Screening crystals with the half-Heusler structure for a given lattice parameter a

Target: lattice parameter a = 6.7148 Å ± 0.0400 Å. Candidates: 11 crystals with the half-Heusler structure. Method: PET-OMat-S in UPET, one candidate per run. Values of mean atomic mass, already known for all candidates, are as follows.

| candidate | mean atomic mass (u) |
|---|---|
| LiHgAs | 94.15 |
| MgInSb | 86.96 |
| LaNiBi | 135.53 |
| MnPtP | 93.66 |
| YPtBi | 164.32 |
| MnPtAs | 108.31 |
| LiCdAs | 64.76 |
| HoPtSb | 160.59 |
| TiFeSn | 74.14 |
| MnClF | 36.46 |
| LuPtSb | 163.94 |

Rule from earlier results, limited to crystals with the half-Heusler structure: a higher mean atomic mass mostly goes with a larger lattice parameter a. This rule guides the choice.

Calculation begins with MnClF, which gives 5.8620 Å. Too low. Next: LaNiBi, with a higher mean atomic mass (135.53 u). Result: 6.7344 Å. This crystal is the one sought, and the search ends after two runs.